### Search over biaxial strain in the (001) plane for a specified mean nearest-neighbour distance of BaNi3O4 (Cmmm)

The task is to find the biaxial strain in the (001) plane at which the mean nearest-neighbour distance of BaNi3O4 (Cmmm) reaches 1.9376 Å, to within 0.0020 Å. Calculations with r2SCAN+rVV10 in the unnamed plane-wave code are used to answer it. For this study, calculations are possible at -4.5, -3, -1.5 and 0 % and at no other setting.

A first calculation at 0 % yields 1.9669 Å.
Because stretching a crystal usually moves its atoms apart, a value that is too high points towards −1.5 %. That setting is run next and yields 1.9543 Å.
On a linear estimate the target lies at roughly −3.5 %, so the next run was at −3 %. It gives 1.9365 Å.
That lies within tolerance, and no further runs are needed.